Searching among crystals of space group Cm that contain arsenic for a given band gap

Which of 13 crystals of space group Cm that contain arsenic reaches a band gap of 1.0 eV, within 0.1 eV? To answer this, the band gap is calculated with HSE06@PBE in GPAW, one candidate after another. The calculations start from crystal structures that had already been relaxed with r2SCAN. The table below lists the candidates together with their mean atomic mass, which is already known.

```
candidate      mean atomic mass (u)
Al5In2As6P                    60.36
Al3GaIn2Sb5As                 88.67
Al4GaAs5                      55.23
Al3In3AsP5                    54.60
In4AsP3                       78.39
Al6Sb3AsP2                    55.34
GaIn3As2P2                    78.25
Al12SbAs2P9                   36.42
Al5GaAs2P4                    39.86
Al5GaAs5P                     50.85
Al5GaAs6                      54.51
Al4In2Sb3As3                  77.30
AlGa3As2P2                    55.99
```

The choice of candidates is guided by earlier results for crystals of space group Cm that contain arsenic, in which the band gap is mostly smaller where the mean atomic mass is higher.

1. The first candidate is GaIn3As2P2, and its band gap is calculated to be 0.8 eV.
2. Because the value is below the target, Al4In2Sb3As3 is tried next, since its mean atomic mass of 77.30 u is lower. It returns 0.9 eV.

The search therefore ends with this crystal, which matches the target of 1.0 eV after two runs.